For Sc2TiGeO6 (R3) we search for the biaxial strain in the (0001) plane that gives a density of 4.442 g/cm³ within 0.006 g/cm³. Each run is an LDA calculation in Quantum ESPRESSO 7.5. Runs are possible only at -1, 0, +1 and +2 %.

Our first setting is 0 %. It gives 4.484 g/cm³. Our last value was too high, and since stretching a crystal usually lowers its density, we know where to look next. The run at +2 % gives 4.423 g/cm³. From the last two runs, a straight line predicts the target at roughly +1.4 %. The nearest setting on offer is +1 %. It yields 4.454 g/cm³. We stop here with no setting that works. The results for +1 % and +2 % lie on either side of 4.442 g/cm³, and these two settings are next to each other, so there is nothing in between to try. Neither is within the tolerance. The closest is +1 %, giving 4.454 g/cm³, and a straight line between the two results crosses the target at about +1.4 %.